Which of 9 crystals of space group C2 has a volume per atom of 29.41 Å³, within 0.50 Å³? We calculate the volume per atom of one candidate at a time with rVV10 in the unnamed plane-wave code. We already know the mean atomic mass for all candidates. Here are the values.

```
candidate  mean atomic mass (u)
NbBr2O                       67
Te2Se                       111
TeSe11                       83
BiTeS2                      100
VCoP2S6                      36
TeSe                        103
CoPS3                        37
AgBP2S6                      37
TiVP2Te6                     93
```

The search draws on a trend in earlier results for crystals of space group C2. Those with a higher mean atomic mass mostly show a larger volume per atom.

CoPS3 goes first, with a volume per atom of 18.05 Å³.

Too low. We turn to BiTeS2, whose mean atomic mass is higher at 100 u, and obtain 30.56 Å³.

A straight line through the last two results puts the target at a mean atomic mass of about 94 u. Of the remaining candidates, TiVP2Te6 comes nearest with 93 u, and it gives 29.07 Å³.

That matches the target of 29.41 Å³, and the search ends after three runs.